At which uniaxial strain along x does the shortest interatomic distance of Zr (hcp) reach 3.08 Å, within 0.01 Å? This is answered with LDA calculations in the unnamed plane-wave code. Only the following settings can be run: -2.5, -1.5, -1 and 0 %.

A first calculation at 0 % gives 3.13 Å. Current value: too high. Because stretching a crystal usually moves its atoms apart, the search moves toward -1 %. Result: 3.10 Å. From the last two results, a straight line meets the target at roughly -1.67 %. The run at -1.5 %, the closest available, gives 3.08 Å. With this, the target 3.08 Å is met within the tolerance. The search is complete.